## Tuning the volume per atom of MgZn2TeSe2 (Cmc2_1) by share of Zn replaced by Cd

The question here concerns MgZn2TeSe2 (Cmc2_1): for what share of Zn replaced by Cd is its volume per atom equal to 28.808 Å³, within 0.200 Å³? I address it with r2SCAN, as implemented in VASP. Calculations are available only at the following settings: 0, 25, 50, 75 and 100 %.

The run at 25 %, with which I began, gives 26.800 Å³. Being below the target, this result calls for a second run to establish the direction. At 75 % I obtain 28.885 Å³. This lies within the tolerance of the target, so I end the search here, after two runs. By interpolation, the setting that gives exactly 28.808 Å³ lies near 73.2 %.